At which pressure does the density of HfTi3Nb2N6 (P3m1) reach 8.132 g/cm³, within 0.008 g/cm³? Calculations with r2SCAN in the unnamed plane-wave code should answer this. Only a fixed set of settings can be run here: 0, 2, 4 and 6 GPa.

At 0 GPa, the result is 7.970 g/cm³. We are too low at the moment. Since pressure raises the density, 2 GPa is the sensible next step. It comes out at 8.024 g/cm³.

The linear estimate from the last two runs is about 6.0 GPa. The closest available setting is 6 GPa, and it gives 8.128 g/cm³. That matches 8.132 g/cm³ within the tolerance, so no more runs are needed.